# Selection among crystals that contain germanium by minimum direct gap

The search covers 9 crystals that contain germanium. Target: a minimum direct gap of 2.5 eV, tolerance 0.1 eV. Each candidate is calculated separately with optB88-vdW in CP2K. Structural relaxation was done separately, with PBE, prior to these calculations. The table below gives the mean atomic mass of every candidate, which is known beforehand.

```
candidate	mean atomic mass (u)
Ge2SnTeSe2 (P3m1)	91.59
NaGe2N3 (Cmc2_1)	35.05
HfGe5N8 (I-4)	46.69
Si3Ge3N8 (R3)	29.59
SiGe3O8 (C2/m)	31.16
Ge5SnN8 (I-4)	42.42
Zn2GeSnO6 (R3)	41.81
Si4GeC5 (P3m1)	24.50
ZnGeN2 (Pna2_1)	41.51
```

Guide for crystals that contain germanium: a higher mean atomic mass mostly means a smaller minimum direct gap, according to earlier results. Starting with HfGe5N8, the calculated minimum direct gap is 1.2 eV. The last value is too low. Moving to a lower mean atomic mass, the next candidate is Si4GeC5, with 24.50 u. It gives 3.4 eV. Joining the last two results by a straight line gives a mean atomic mass of roughly 33.58 u for the target. The closest candidate left is NaGe2N3, with 35.05 u. It gives 2.5 eV. This crystal satisfies the requirement, so no further candidates are checked. Total: three runs.